The question here is at which biaxial strain in the (001) plane the in-plane stress of CuO2 (Fd-3m) comes to 0.44 GPa, to within 0.10 GPa. Calculations with SevenNet-l3i5 in SevenNet are used to find it. We are restricted here to a fixed set of settings, namely -2, -1, +1 and +2 %.

At −2 %, the first calculation yields −0.91 GPa.

We know that more stretching needs more tensile stress. With the current value too low, this points to +1 % as the next setting, and the run there gives 0.50 GPa.

This value is close enough to the target, so the search is finished.

To hit 0.44 GPa exactly, interpolation between the runs suggests a setting of about +0.87 %.